The question is which biaxial strain in the (0001) plane brings the volume per atom of LuRu3B2 (P6/mmm) to 12.888 Å³, within 0.050 Å³. Calculations with r2SCAN in GPAW answer it. Runs are possible only at -3, -1.5, 0, +1.5 and +3 %.

The first run, at −1.5 %, gives 12.611 Å³.

The value so far is too low. It is known that stretching a crystal usually gives it more volume. This points to 0 %. The run there gave 12.868 Å³.

The result lies within the tolerance. No further runs are needed.